### Selection of a crystal from crystals that contain germanium by its transverse speed of sound

A crystal with a transverse speed of sound of 2.72 km/s, to within 0.10 km/s, is to be found among 11 crystals that contain germanium. Each candidate is calculated in turn with r2SCAN in VASP 6.6.1. Listed below, for each candidate, is the volume per atom as obtained in earlier calculations.

\begin{tabular}{lrr}
\hline
candidate & structure & volume per atom (Å³) \\
\hline
Ca3GeN & Pm-3m & 22.146 \\
GeC & zinc blende & 11.940 \\
MgGeAs2 & I-42d & 24.639 \\
WSiGe & I4mm & 14.198 \\
PdGe & Pnma & 16.146 \\
GeO2 & P3\_221 & 13.590 \\
SiGe & wurtzite & 21.389 \\
LaNbSiGeO8 & I-4m2 & 12.377 \\
GeSiO3 & cubic perovskite & 9.162 \\
Si3GeO8 & Pmmm & 8.181 \\
TiMnIrGe & F-43m & 13.332 \\
\hline
\end{tabular}

For crystals that contain germanium, earlier results indicate that the transverse speed of sound mostly falls as the volume per atom rises. Candidates were therefore chosen on this basis. The calculation for the first candidate, GeSiO3, yields 5.15 km/s. Since the value is too high, a candidate with a larger volume per atom is chosen. SiGe (21.389 Å³) gives 4.03 km/s. With the result too high, MgGeAs2 is taken next, as its volume per atom of 24.639 Å³ is larger. It gives 2.66 km/s. The target 2.72 km/s is thereby met, so this crystal was taken as the one looked for.